Runs with SCAN in VASP 6.6.1 are used to locate the share of B replaced by C at which the density of states near the Fermi level of VWB2 (Amm2) equals 0.470 states/eV per atom, within 0.003 states/eV per atom. All structures had been relaxed with r2SCAN prior to the calculations. Runs can be set up at 0, 25, 50, 75 and 100 %. Intermediate settings are not possible.

First run at 25 %: 0.443 states/eV per atom. Result too low, direction unknown from one point. Run at 50 % gives 0.460 states/eV per atom. From a linear estimate through the last two points, the target lies at about 65 %. The nearest setting available is 75 %, which gives 0.468 states/eV per atom. That meets the target 0.470 states/eV per atom within tolerance. Search stopped after three runs.